The task is to identify, from 14 crystals that contain sodium, a crystal whose formation energy equals −1.791 eV/atom within 0.090 eV/atom. I proceed candidate by candidate, calculating the formation energy with MACE-MPA-0 in MACE 0.3.16. From earlier calculations, the volume per atom of each candidate is already known. I list these values in the following table.

| candidate | structure | volume per atom (Å³) |
|---|---|---|
| NaClO4 | F-43m | 16.4 |
| KNa3Br2O | Immm | 25.7 |
| NaLiSb2Se4 | Pmm2 | 25.5 |
| NaTi2BiO6 | P4mm | 13.6 |
| Na4OsSN2 | P4/mmm | 17.2 |
| NaTaO3 | Pnma | 12.2 |
| NaCl | rock salt | 23.3 |
| Na5Sr2As3 | I4/mmm | 28.1 |
| NaLiAg2O2 | C2/c | 14.8 |
| NaNbO3 | R3m | 13.1 |
| NaAuBrCl | R3m | 30.6 |
| NaLiCdSiO4 | Pmm2 | 11.2 |
| Na2SiSnCO7 | P2_1/m | 13.9 |
| NaLiTa2O6 | Cmmm | 12.0 |

In earlier results for crystals that contain sodium, the volume per atom and the formation energy have mostly risen together, a larger volume per atom going with a higher formation energy. I follow this trend in picking the next candidate.

A first calculation, for KNa3Br2O, gives −1.517 eV/atom. The result is above the target. Moving to a smaller volume per atom, I took NaLiSb2Se4, at 25.5 Å³, which gives −0.632 eV/atom. With NaLiSb2Se4 the value went the wrong way, against the expected tendency. Clearly the volume per atom does not settle the matter alone, and the search goes on. As the value is too high, I went on to Na4OsSN2, whose volume per atom of 17.2 Å³ is smaller. The calculation gives −0.323 eV/atom. Against the tendency I had assumed, Na4OsSN2 moves the value away from the target. This shows that the volume per atom does not determine everything. The search continues. As the value is too high, I went on to NaLiCdSiO4, whose volume per atom of 11.2 Å³ is smaller. The calculation gives −1.853 eV/atom. The search is over: this is the crystal that meets the target of −1.791 eV/atom.